Target: a uniaxial stress of -0.7 GPa for GaSb (zinc blende), within 0.1 GPa. Parameter: strain along [001] under uniaxial stress. Method: r2SCAN in VASP. Runs are limited to -1.6, -0.8, +0.8 and +1.6 %.

A first calculation at -1.6 % yields -1.0 GPa. Given that the present value is too low and that more stretching needs more tensile stress, the appropriate next setting is -0.8 %. It gives -0.5 GPa. Settings -1.6 % and -0.8 % are adjacent among those available, and the target of -0.7 GPa lies between their results. Neither result is within the tolerance. The closest is that of -0.8 %, at -0.5 GPa. Linear interpolation between the two results reaches -0.7 GPa at about -1.12 %.